The target is a minimum direct gap of 1.364 eV for B3P2N (Imm2), with a tolerance of 0.010 eV. The setting varied is the biaxial strain in the (100) plane. Each run uses GLLB-SC in GPAW 26.7.0. The crystal structures were relaxed beforehand with PBEsol. The set of possible settings was limited to 0, +1, +2 and +3 %.

We begin at 0 %. The result is 1.446 eV.

Since the first setting lies at one end of the range, a result that is too high leaves only one side open. The search moves to +1 %. This run gives 1.359 eV.

The target is reached at +1 %, with 1.359 eV. In total, two runs were made.